Among 11 single layers, we look for one with an effective hole mass of 0.43 mₑ, within 0.07 mₑ. The effective hole mass is calculated with PBEsol in GPAW for one candidate after another. We start from values of band gap that were already calculated for every candidate:

```
candidate  band gap (eV)
MnBiSbTe4          0.321
Ga8Te3Se5          1.634
Ge4TeSe3           0.800
WMo3Se6S2          1.547
GaSbSe2S           0.618
HgSbSe2S           0.783
ZrSn2S6            0.905
ScGeBiS4           1.146
Pb8Se5S3           1.213
Sn3ICl5            2.200
AsCl3              2.962
```

A useful guide comes from earlier results for single layers. Those with a larger band gap mostly have a larger effective hole mass, so we pick candidates with this in mind. Starting with Ge4TeSe3, we obtain 0.11 mₑ. We fall short of the target, so the next candidate is ScGeBiS4, with a larger band gap of 1.146 eV. Its result is 0.45 mₑ. This crystal meets the requirement, which completes the search.